The biaxial strain in the (0001) plane at which AlN (wurtzite) has a volume per atom of 11.04 Å³ (tolerance 0.03 Å³) is determined from a series of r2SCAN calculations with VASP. Calculations are available only at 0, +1.5, +3 and +4.5 %.

The search begins at 0 % with a result of 10.39 Å³. It is known that stretching a crystal usually gives it more volume. As the value so far is too low, the search continued with +3 %. The result was 10.82 Å³. The straight line through the previous two results meets the target at roughly +4.5 %, so the next run is at +4.5 %, the closest setting available. It gives 11.02 Å³. This satisfies the tolerance for the target value 11.04 Å³, and the search ends after three runs.

Runs are tabulated below in the sequence in which they were performed.

| strain (%) | volume per atom (Å³) |
|---|---|
| 0 | 10.39 |
| 3 | 10.82 |
| 4.5 | 11.02 |